For AlAgO2 (P6_3/mmc), the strain along [0001] under uniaxial stress is sought at which the density equals 6.20 g/cm³ to within 0.01 g/cm³. The calculations use PBEsol in VASP. The runs are restricted to the settings 0, +1, +2 and +3 %. Intermediate values cannot be computed.

The first run, at 0 %, gives 6.32 g/cm³.
The value obtained is too high. Physically, stretching a crystal usually lowers its density. The search accordingly proceeds to +2 %, with a result of 6.24 g/cm³.
From a straight line through the last two points, about +3.0 % is expected to meet the target. The nearest setting is +3 %, and it gives 6.20 g/cm³.
This is within the tolerance, and the search ends here.